Our question: at what biaxial strain in the (0001) plane does the minimum direct gap of Li2BrCl (P3m1) reach 5.080 eV, within 0.006 eV? We answer it with PBEsol calculations in VASP. Our choice is limited to -1, 0, +1 and +2 %. Any other setting is outside what we can compute.

The first run is at 0 %. It gives 5.036 eV. We are too low, and one point says nothing about the slope. Next we run at +2 %, and get 5.099 eV. Draw a straight line through the last two runs. It reaches the target at about +1.4 %. The nearest available setting is +1 %. It gives 5.069 eV. So the available settings are not fine enough. The target of 5.080 eV falls between the results for +1 % and +2 %, two neighbours, and both miss. The closer result is for +1 %: 5.069 eV. A linear estimate places the target at about +1.4 %.

Here is the full list of runs. The order is the order of calculation.

```
strain (%)  minimum direct gap (eV)
0                             5.036
2                             5.099
1                             5.069
```